Strain along [100] under uniaxial stress required for a target uniaxial stress in Cu2SnS3 (Cm)

The question addressed is at which strain along [100] under uniaxial stress the uniaxial stress of Cu2SnS3 (Cm) comes to -1.1 GPa, within 0.1 GPa. It is answered with PBEsol calculations in VASP. Runs are restricted to -2, -1, +1 and +2 %.

The initial calculation is performed at -1 % and yields -0.6 GPa.

Because more stretching needs more tensile stress, and the value so far is too high, the search was moved to -2 %. A value of -1.1 GPa was found. This lies within the tolerance of the target, and the search is stopped here.